Among 9 crystals that contain zinc, you look for a band gap of 0.5 eV, with a tolerance of 0.1 eV. The calculations run one by one in CP2K 2026.2 with PBE+D3(BJ). Before these calculations, another method, PBEsol, relaxed the structures. For each candidate you already know the mean atomic mass, as listed here.

```
candidate  structure  mean atomic mass (u)
ZnS         wurtzite                 48.72
ZnCd7Te8        P3m1                117.07
MgZn3SeS3        R3m                 49.45
ZnAg3           Imm2                 97.25
Mg2ZnCdO4       C2/m                 36.30
Zn2TeSe           P2                 84.33
ZnCuSe2          R3m                 71.72
ZnS              R3m                 48.72
MgZnO2          R-3m                 30.42
```

The choice follows a trend from earlier results for crystals that contain zinc. Where the mean atomic mass is higher, the band gap is mostly smaller. The first candidate is MgZn3SeS3, and its band gap comes out as 1.7 eV. The result lies above the target. You move to a higher mean atomic mass and pick Zn2TeSe (84.33 u), which yields 0.5 eV. That matches the target of 0.5 eV, and the search ends after two runs.